The goal is to find, among 12 crystals of space group P6/mmm, one with a volume per atom of 17.488 Å³ ± 0.700 Å³. Each candidate is calculated with PET-OMAD-S in UPET 0.3.1.

Known values of the mean atomic mass for the candidates:

| candidate | mean atomic mass (u) |
|---|---|
| Ga2AuBi3 | 160.56 |
| KAu5 | 170.66 |
| LiZn2 | 45.90 |
| BaLaAl4 | 64.03 |
| HfCo6Ge6 | 74.45 |
| HfAl3B8 | 28.83 |
| HfTi3B8 | 34.05 |
| MgSc3B8 | 20.47 |
| AgBi2 | 175.28 |
| HfB2 | 66.70 |
| LuB2 | 65.53 |
| NbP2 | 51.62 |

The choice of candidate follows a trend seen in earlier results for crystals of space group P6/mmm: a higher mean atomic mass mostly comes with a larger volume per atom.

The search begins with AgBi2, whose volume per atom is 27.124 Å³. Too high. The next candidate, HfCo6Ge6, has a lower mean atomic mass of 74.45 u and gives 12.681 Å³. The result is below the target. We move to a higher mean atomic mass and try Ga2AuBi3 (160.56 u), which gives 24.885 Å³. No untried candidate has a mean atomic mass between 74.45 u and 160.56 u, which is where the results and the search rule place the wanted crystal. The search therefore stops after three runs. Of all results, the one for HfCo6Ge6 came closest, at 12.681 Å³.